Among 14 crystals that contain germanium, which one reaches a longitudinal speed of sound of 4.70 km/s, within 0.10 km/s? We calculate the longitudinal speed of sound with MACE-MPA-0 in MACE, candidate by candidate. Earlier calculations give the mean nearest-neighbour distance of each candidate. The table lists these values.

| candidate | structure | mean nearest-neighbour distance (Å) |
|---|---|---|
| V3Ge2Sn2C3 | P3m1 | 2.0827 |
| HfTiSiGe | P2_1/m | 2.5766 |
| ZrHfGe2O8 | I-4m2 | 1.8261 |
| Ni7PtSi6Ge2 | Pm | 2.3170 |
| Pd2SiGe | Pmn2_1 | 2.4937 |
| LaMg2Ge2 | P-3m1 | 2.8490 |
| Ta2Mo2Si5Ge3 | Amm2 | 2.6545 |
| NiIrSiGe | Pmc2_1 | 2.3670 |
| SiGeSn2 | Pm | 2.5471 |
| HfTiSiGeO8 | I-4m2 | 1.7574 |
| CoNi2RuGe4 | Pm | 2.3902 |
| Na4SiGeO6 | Cm | 1.8951 |
| AgIrGe2 | Pmn2_1 | 2.5150 |
| Si3GeSn2 | F222 | 2.6649 |

We know something from earlier results. In crystals that contain germanium, the longitudinal speed of sound is mostly lower when the mean nearest-neighbour distance is larger. The search uses this.

First candidate: NiIrSiGe, with a longitudinal speed of sound of 5.02 km/s. The last result is too high. So the next candidate has a larger mean nearest-neighbour distance: Pd2SiGe, at 2.4937 Å. It gives 4.75 km/s. The target was 4.70 km/s. This crystal meets it, so the search stops here.